Which share of Ga replaced by Al gives LiGaO2 (R-3m) a static permittivity of 12.9? We accept results within 0.2. The calculations use VASP with PBEsol. The available settings are 0, 33.3, 66.7 and 100 %. Runs at any other setting are not possible.

The first run, at 0 %, gives 16.0.

We started at an extreme setting. The value there is too high. This leaves settings on one side only. Next comes 66.7 %, with a result of 12.8. This is close enough to 12.9. The search ends after two runs.